We ask at which biaxial strain in its plane the mean nearest-neighbour distance of ZrTiSnSe6 (single layer) reaches 2.6249 Å, within 0.0010 Å, and answer this with calculations using r2SCAN in the unnamed code. Runs are available at -1.2, 0, +1.2 and +2.4 % and at no other settings.

Starting at 0 %, we find 2.6078 Å. The current result is too low, and stretching a crystal usually moves its atoms apart. The next run therefore uses +1.2 % and yields 2.6166 Å. A linear estimate places the target at about +2.3 %. Taking the nearest available setting, +2.4 %, we obtain 2.6248 Å. The value now falls within the tolerance, which ends the search after three runs.